**Finding a suitable Young's modulus among crystals that contain tin**

We have 12 crystals that contain tin and want one with a Young's modulus of 110.7 GPa, within 5.0 GPa. The Young's modulus is calculated for one candidate at a time, with r2SCAN using VASP 6.6.1.

The following table shows the mean nearest-neighbour distance of the candidates, as found in earlier calculations.

```
candidate           mean nearest-neighbour distance (Å)
K2GeSnSb2 (P3m1)                                   3.06
Ga2CdSnAs4 (I-42m)                                 2.52
CdSnAsP (Cc)                                       2.56
K2SnCl6 (Fm-3m)                                    2.68
SiGe4Sn3 (P-43m)                                   2.52
CaSn3Se4 (Pm-3m)                                   3.00
Sn2SO3 (R-3m)                                      2.18
SnTe2 (Fd-3m)                                      2.97
Si6GeSn (R3m)                                      2.41
Si7Sn (P-43m)                                      2.40
CeSn3 (Cu3Au type)                                 3.32
BeSnAs2 (I-42d)                                    2.36
```

Among crystals that contain tin, earlier results show a general pattern: where the mean nearest-neighbour distance is larger, the Young's modulus is mostly lower. This helps guide the search.

Our first choice is K2GeSnSb2, and its Young's modulus turns out to be 40.8 GPa.

Below the target: a smaller mean nearest-neighbour distance is needed, and Ga2CdSnAs4, at 2.52 Å, gives 87.1 GPa.

A linear estimate from the two most recent results suggests a mean nearest-neighbour distance of roughly 2.24 Å. The closest candidate left is Sn2SO3, at 2.18 Å, which yields 126.2 GPa.

A straight line through the last two results puts the target at a mean nearest-neighbour distance of about 2.31 Å. Of the remaining candidates, BeSnAs2 comes nearest, with 2.36 Å, and gives 113.5 GPa.

That is close enough to 110.7 GPa, and the search ends with this crystal.